Among 14 sheets that contain germanium, we seek one whose band gap is 1.30 eV, to within 0.10 eV. Runs in the unnamed code with PBEsol give the band gap candidate by candidate. Each candidate already has a calculated mean nearest-neighbour distance. The values are these:

| candidate | mean nearest-neighbour distance (Å) |
|---|---|
| GeSb2Te4 | 2.9469 |
| Si3GeSn2P6 | 2.3300 |
| ZnGeSe3 | 2.5132 |
| GeTe | 2.6969 |
| GeO | 1.9420 |
| Ge4Br4NCl | 2.2530 |
| GeSnO2 | 2.0417 |
| GeSnSb4Te4Se4 | 2.8417 |
| Si6GeSn5P12 | 2.3410 |
| HgGeSe3 | 2.6317 |
| CdGeSe3 | 2.6177 |
| MgGeSe3 | 2.5862 |
| SiGeP2 | 2.2946 |
| CdGeSn2O4 | 2.0921 |

Among sheets that contain germanium, earlier results show that a larger mean nearest-neighbour distance mostly goes with a smaller band gap. This guides the choice.

The candidate CdGeSn2O4 goes first and gives 1.45 eV. That is too high, so the next candidate has a larger mean nearest-neighbour distance: Ge4Br4NCl, at 2.2530 Å. It gives 2.03 eV. Against the rule of thumb, Ge4Br4NCl lands further from the target. The mean nearest-neighbour distance is clearly not the only factor. Since the value is too high, we choose ZnGeSe3, whose mean nearest-neighbour distance is larger at 2.5132 Å. Its result is 0.00 eV. A linear estimate points to a mean nearest-neighbour distance of roughly 2.3466 Å. The closest remaining candidate is Si6GeSn5P12, with 2.3410 Å. It yields 1.25 eV. This crystal meets the target of 1.30 eV. The search ends after four runs.